The task here is to find the biaxial strain in the (001) plane that brings the band gap of Si7SnC8 (Pm) to 2.13 eV, with a tolerance of 0.01 eV. The answer comes from calculations with GFN1-xTB using tblite. Calculations are available only at the following settings: -1.5, -0.75, 0, +0.75 and +1.5 %.

A first run at +1.5 % yields 2.17 eV. Since the first run already sat at one end of the range of settings and its value was too high, the remaining candidates all lie on one side of it. Of these, +0.75 % comes next, and it gives 2.13 eV. With this, the target of 2.13 eV is met within the tolerance, and the search is complete.